## Dependence of the density of GaBP2 (P-4m2) on the biaxial strain in the (110) plane

At what biaxial strain in the (110) plane does the density of GaBP2 (P-4m2) come to 3.731 g/cm³, within 0.008 g/cm³? To find out, calculations were run with rSCAN in VASP 6.6.1. Calculations are available only at the settings -1.2, 0, +1.2 and +2.4 %.

Starting at 0 %, the calculation produces 3.791 g/cm³. It is established that stretching a crystal usually lowers its density. Since the value so far is too high, the search moved to +1.2 %, where the calculation gave 3.733 g/cm³. This meets the target of 3.731 g/cm³ within the tolerance, and the search concludes after two runs.